### Screening crystals of two elements by volume per atom

We search among 11 crystals of two elements for one with a volume per atom of 19.6 Å³ within 0.4 Å³, computing one candidate after the other with PBE in the unnamed code. The mean atomic mass is known beforehand for every candidate, as the table shows.

<table>
<tr><th>candidate</th><th>structure</th><th>mean atomic mass (u)</th></tr>
<tr><td>AgSi</td><td>R-3m</td><td>68</td></tr>
<tr><td>Mg3O2</td><td>R-3c</td><td>21</td></tr>
<tr><td>PtSe2</td><td>cubic Laves</td><td>118</td></tr>
<tr><td>CdH2</td><td>P4/mmm</td><td>38</td></tr>
<tr><td>Ti2Tl</td><td>R-3m</td><td>100</td></tr>
<tr><td>CO2</td><td>P4_2/nmc</td><td>15</td></tr>
<tr><td>AlO6</td><td>R-3m</td><td>18</td></tr>
<tr><td>NaF</td><td>Pmma</td><td>21</td></tr>
<tr><td>Be6S</td><td>P4/mmm</td><td>12</td></tr>
<tr><td>TeO5</td><td>P6/mmm</td><td>35</td></tr>
<tr><td>OsH</td><td>wurtzite</td><td>96</td></tr>
</table>

To choose candidates, we use a trend from earlier results: among crystals of two elements, a higher mean atomic mass mostly comes with a larger volume per atom.

The first candidate is TeO5, and its volume per atom comes out as 16.2 Å³. Since the value is too low, we choose AgSi, with a higher mean atomic mass of 68 u, and obtain 16.7 Å³. The result falls short of the target. Next comes OsH, whose mean atomic mass is higher at 96 u, and it yields 8.9 Å³. The rule of thumb fails for OsH: its result moves away from the target. The mean atomic mass is not all that counts, and the search continues. We need a higher mean atomic mass and take PtSe2, with 118 u. It returns 19.6 Å³. The result satisfies the target 19.6 Å³, so the search ends here. It takes four runs.